**Target density for Fe (bcc): search over strain along [001] under uniaxial stress**

For Fe (bcc), the strain along [001] under uniaxial stress giving a density of 8.58 g/cm³ within 0.01 g/cm³ is located by calculations with PBEsol in VASP 6.6.1. Calculations are available only at the following settings: -2.4, -1.2, 0, +1.2 and +2.4 %.

The first run, at -1.2 %, gives 8.61 g/cm³. It is known that stretching a crystal usually lowers its density. As the value was too high, the search moved to +1.2 %, and the result was 8.55 g/cm³. A straight line through the last two runs reaches the target at about 0.0 %. The nearest available setting is 0 %, which gives 8.58 g/cm³. The deviation from the target is within the tolerance. The search therefore ends.

The table below lists all runs described above, in the order in which they were made.

| strain (%) | density (g/cm³) |
|---|---|
| -1.2 | 8.61 |
| 1.2 | 8.55 |
| 0 | 8.58 |